# Picking a crystal by its maximum zone-centre phonon frequency without LO shift from crystals of three elements

The task: among 15 crystals of three elements, find one with a maximum zone-centre phonon frequency without LO shift of 1454.15 cm⁻¹, within 30.00 cm⁻¹. Each candidate takes an r2SCAN calculation in the unnamed code, run one after another. From earlier calculations we already know the mean nearest-neighbour distance for each candidate:

```
candidate         structure  mean nearest-neighbour distance (Å)
NaSrIn2             Heusler                                3.381
CaMg3Se4                 Cm                                2.599
TaNbMo2                Cmm2                                2.714
Zn4SeS3                Pmm2                                2.347
KZnF3      cubic perovskite                                2.191
Nb2PC              P6_3/mmc                                2.316
MnCo5Ni2             I4/mmm                                2.497
BaZn2As2             I4/mmm                                2.740
ThRu2Ge2             I4/mmm                                2.611
SrTiO3               P2_1/m                                1.951
CaCO3                  R-3c                                1.501
Th2SeN2              I4/mmm                                2.558
Si7PbC8                  Pm                                1.896
Fe2NiPt5             I4/mmm                                2.706
Ti2NbAl5             P4/mmm                                2.774
```

In earlier results for crystals of three elements, the maximum zone-centre phonon frequency without LO shift mostly falls as the mean nearest-neighbour distance rises, so a larger mean nearest-neighbour distance points to a lower maximum zone-centre phonon frequency without LO shift. This guides our choice. Candidate one is ThRu2Ge2, and its maximum zone-centre phonon frequency without LO shift is 284.24 cm⁻¹. Too low. We pick a crystal with a smaller mean nearest-neighbour distance, CaCO3 (1.501 Å), and get 1443.36 cm⁻¹. This crystal meets the target within the tolerance, and the search ends after two runs.